There are 15 crystals that contain sulfur to choose from. The aim is a Fermi velocity of 3.57 ×10⁵ m/s, within 0.20 ×10⁵ m/s. Candidates are calculated one after the other with PBEsol in CP2K 2026.2. We begin with known results. Earlier calculations provide the mean nearest-neighbour distance of each candidate, as listed below.

```
candidate        mean nearest-neighbour distance (Å)
FeS (NiAs type)                               2.2769
Hf2SN (P4/mmm)                                2.4095
HgSbS2 (R-3m)                                 2.8187
TaS (NiAs type)                               2.4941
Mn2SeS (P3m1)                                 2.4381
Ga2TeS (R-3m)                                 2.7244
CaCuSO (Pmmm)                                 2.2381
YS (rock salt)                                2.7287
TlAgS2 (I-4m2)                                2.6054
Ru2AsS (Pmm2)                                 2.4023
ScS (rock salt)                               2.5737
VS (WC type)                                  2.3617
CrS (NiAs type)                               2.3940
WS3 (ReO3 type)                               2.3169
NbS (WC type)                                 2.5129
```

The choice is guided by a trend. For crystals that contain sulfur, those with a larger mean nearest-neighbour distance mostly show a higher Fermi velocity.

A first calculation, for FeS, gives a Fermi velocity of 2.64 ×10⁵ m/s. The result lies below the target. We therefore turn to a crystal with a larger mean nearest-neighbour distance: VS, at 2.3617 Å. Its value is 3.65 ×10⁵ m/s. The search is complete after two runs. This is the crystal sought.